This search aimed to find, among 13 crystals that contain aluminium, one whose density came within 0.300 g/cm³ of 2.853 g/cm³. Each candidate was calculated in turn with PBEsol using the unnamed plane-wave code. The search made use of the mean atomic mass, known for every candidate, as listed in the following table.

```json
[
  {"candidate": "EuZn2AlPt (Imm2)", "mean atomic mass (u)": 101},
  {"candidate": "Al2Ga3InAs6 (C222)", "mean atomic mass (u)": 69},
  {"candidate": "Al5InP6 (Pmm2)", "mean atomic mass (u)": 36},
  {"candidate": "AlCu (Pmmn)", "mean atomic mass (u)": 45},
  {"candidate": "GaAlP2 (Ima2)", "mean atomic mass (u)": 40},
  {"candidate": "AlGa2InSb4 (Pm)", "mean atomic mass (u)": 96},
  {"candidate": "AlGaCuAgTe4 (I-4)", "mean atomic mass (u)": 97},
  {"candidate": "AlAgS2 (Pm)", "mean atomic mass (u)": 50},
  {"candidate": "TiTaAl2Ru4 (R-3m)", "mean atomic mass (u)": 86},
  {"candidate": "NbAlW (P-6m2)", "mean atomic mass (u)": 101},
  {"candidate": "AlGa3Sb2N2 (Cm)", "mean atomic mass (u)": 63},
  {"candidate": "Al5SbAs3P (R3m)", "mean atomic mass (u)": 51},
  {"candidate": "NaLiAl2Se4 (C222_1)", "mean atomic mass (u)": 50}
]
```

In selecting candidates, I relied on the trend found earlier for crystals that contain aluminium: those with a higher mean atomic mass mostly showed a higher density.

The first candidate was Al5SbAs3P, whose density came out as 3.618 g/cm³.

This was too high, so a crystal with a lower mean atomic mass was tried next: GaAlP2, with a mean atomic mass of 40 u. It gave 3.244 g/cm³.

To bring the value down, the search moved to a lower mean atomic mass: Al5InP6, with 36 u, gave 2.845 g/cm³.

With this result the crystal being looked for had been found, after three runs.